**The volume per atom of NiRu3 (P-6m2) as a function of biaxial strain in the (0001) plane**

We seek the biaxial strain in the (0001) plane for which the calculated volume per atom of NiRu3 (P-6m2) equals 13.193 Å³ within 0.030 Å³. All runs use PET-OMat-S in UPET. The setting can take only the values 0, +1, +2 and +3 %, and each run uses one of these.

We begin at +3 %, which yields 13.689 Å³. The current value is too high, and stretching a crystal usually gives it more volume. Accordingly, +2 % is chosen next. It gives 13.524 Å³. A linear estimate gives about 0.0 %. The next run uses the nearest available setting, 0 %, and yields 13.173 Å³. The target is reached within the tolerance after three runs, and the search ends here.